Target: a density of 10.840 g/cm³ for InPtSn (half-Heusler), within 0.005 g/cm³. Setting: strain along [001] under uniaxial stress. Method: PBEsol in VASP. Calculations are available only at 0, +1.2, +2.4 and +3.6 %.

Run one uses +1.2 % and gives 10.805 g/cm³. The current result is too low. It is known that stretching a crystal usually lowers its density. The search therefore moves to 0 %, which gives 10.843 g/cm³. This value is close enough to 10.840 g/cm³. The search is complete after two runs. Interpolated, the setting for exactly 10.840 g/cm³ is about +0.09 %.